Setting the biaxial strain in the (0001) plane to get the target density for Au3PdSn (P3m1)

To see where the density of Au3PdSn (P3m1) comes to 13.911 g/cm³ within 0.010 g/cm³, I varied the biaxial strain in the (0001) plane and calculated each case with r2SCAN in VASP. Runs are possible only at -2.25, -1.5, -0.75 and 0 %.

Starting at 0 %, I got a value of 13.783 g/cm³. The last result was too low, and since stretching a crystal usually lowers its density, -0.75 % was the sensible next setting. That run gave 13.855 g/cm³. The last two runs, joined by a straight line, point to about -1.33 %. I went with -1.5 %, the closest I could do, which gave 13.917 g/cm³. That falls within the tolerance, so I did not need further runs. It took three runs in all.